Biaxial strain in the (001) plane needed for a given volume per atom in AlGa6SbAs6 (Cm)

This entry records a search for the biaxial strain in the (001) plane at which AlGa6SbAs6 (Cm) attains a volume per atom of 24.437 Å³ to within 0.050 Å³, using PET-OMat-S in UPET. For this question the available runs cover -1.6, -0.8, 0, +0.8 and +1.6 % only.

A first calculation at 0 % returns 24.663 Å³.

The value so far is too high, and since stretching a crystal usually gives it more volume, the next setting to try is -0.8 %, which gives 24.414 Å³.

The value is close enough to the target of 24.437 Å³, which ends the search after two runs.